To locate the strain along [11-20] under uniaxial stress giving a volume per atom of 9.931 Å³ (within 0.003 Å³) for SiC (R3m), a series of Tersoff calculations was run in LAMMPS. The grid of settings comprised -3, -2, -1 and 0 % only.

A first calculation was made at 0 % and gave 10.085 Å³.
Because stretching a crystal usually gives it more volume, and the result up to that point was too high, -1 % was chosen next. It gave 10.011 Å³.
From the last two points, a linear estimate put the target at roughly -2.1 %. The closest setting, -2 %, was used next and gave 9.940 Å³.
The last step had moved in the right direction but not far enough, so the next run was made further on, at -3 %. It gave 9.925 Å³.
The settings -3 % and -2 % are neighbours, and the target of 9.931 Å³ lay between their results. Neither result fell within the tolerance, so the search ended without a match. The closest was -3 % at 9.925 Å³. A linear estimate between the two put the target near -2.6 %.